## Search over share of Mo replaced by Ta for a target lattice parameter b in WMo4 (C2/m)

Calculations with PET-OMat-S in UPET were used to determine at which share of Mo replaced by Ta the lattice parameter b of WMo4 (C2/m) comes to 4.483 Å, within 0.001 Å. Runs are available at 0, 3.57, 6.25 and 12.5 % and at no other settings, which means the setting in question can only be one of these.

The initial run is made at 0 % and gives 4.477 Å. The first run sat at one end of the available settings, and its value came out too low. That left settings on one side only, so the search moved to 3.57 %, which gave 4.483 Å. That is close enough to 4.483 Å to fall within the tolerance, and no further runs were needed.